### Finding the pressure that gives TaSO (Cmmm) a chosen mean nearest-neighbour distance

Which pressure gives TaSO (Cmmm) a mean nearest-neighbour distance of 2.173 Å, within 0.001 Å? To find out, we calculate the mean nearest-neighbour distance with PET-OMat-S in UPET 0.3.1 at several settings. We can carry out runs at 0, 2, 4, 6 and 8 GPa and at no other settings.

At 0 GPa, the starting point, the result is 2.195 Å. So far the value is too high. Physics gives a clear hint here: pressure usually brings the atoms closer together. Following that hint, we move to 2 GPa and obtain 2.188 Å.

A straight line through the last two runs reaches the target at about 6.3 GPa. The nearest setting available is 6 GPa, which gives 2.173 Å. This result lies within the tolerance, which completes the search.

All of these runs are gathered in the table that follows, listed in the order in which they were done.

```
pressure (GPa)  mean nearest-neighbour distance (Å)
0                                             2.195
2                                             2.188
6                                             2.173
```